Here the search runs over crystals, not settings: 8 crystals that contain oxygen, each calculated in turn with LC-ωPBE in VASP, until one has a minimum direct gap of 6.52 eV within 0.20 eV. Before these calculations, the structures had been relaxed with a different method, HSE06.

Each candidate's mean atomic mass is already available:

```
candidate   structure  mean atomic mass (u)
MgSiO3           Cmcm                 20.08
Ca2GeO4        I4/mmm                 30.97
Sr3CaO4         Pm-3m                 45.87
Cs2Rb2Br2O     I4/mmm                 87.51
BaSr3O4         Pm-3m                 58.02
Rb2K2Br2O      I4/mmm                 60.71
SrSnO3           Imma                 50.87
Rb2Li2Br2O     I4/mmm                 51.52
```

Among crystals that contain oxygen, a higher mean atomic mass mostly goes with a smaller minimum direct gap, according to earlier results. This helps us choose.

Candidate one is MgSiO3, and its minimum direct gap is 13.17 eV. Since the value is too high, the next candidate has a higher mean atomic mass: Cs2Rb2Br2O with 87.51 u, giving 6.53 eV. That is close enough to the target of 6.52 eV, so this crystal is the answer.